Search for a specified transverse speed of sound among crystals that contain niobium

Among 11 crystals that contain niobium, a crystal with a transverse speed of sound of 5.45 km/s within 0.07 km/s is sought. The transverse speed of sound is obtained for one candidate after another from PET-OMat-S calculations in UPET 0.3.1.

Earlier calculations provide the volume per atom for each candidate. These values are given in the following table.

| candidate | volume per atom (Å³) |
|---|---|
| NbCo4W (F-43m) | 12.3 |
| Ti2NbN3 (P-3m1) | 10.1 |
| TiNbRuN3 (P3m1) | 10.2 |
| NbV3C4 (Cmmm) | 9.7 |
| Nb5Mo3 (R32) | 17.7 |
| HfNbRuN3 (P3m1) | 10.8 |
| NbP (NiAs type) | 16.1 |
| ScNbSi2 (Amm2) | 17.0 |
| TaNbP8 (P4/mmm) | 17.0 |
| Nb2MnCo3 (P6_3/mmc) | 12.9 |
| ZrTa2Nb2WN6 (P-6) | 11.8 |

The selection relies on a trend seen in earlier results for crystals that contain niobium: those with a larger volume per atom mostly have a lower transverse speed of sound.

For ScNbSi2, the first candidate, the calculated transverse speed of sound is 2.84 km/s.

With the result too low, a candidate with a smaller volume per atom is selected, namely NbV3C4 at 9.7 Å³. It yields 5.45 km/s.

After two runs, NbV3C4 is found to meet the target, with 5.45 km/s.